I looked for the biaxial strain in the (001) plane at which W5Si6Ge4 (Cm) has a strain normal to the plane of 0.86 %, within 0.08 %. The runs used PBEsol in the unnamed plane-wave code. Keep in mind that the settings are limited to -2, -1, +1 and +2 %.

The first run, at -1 %, gave 0.40 %.

We are too low at this point. It is known that a crystal that is stretched in a plane usually gets thinner across it. That points to -2 %, which gives 0.82 %.

This lies within the tolerance of the target. The search took two runs.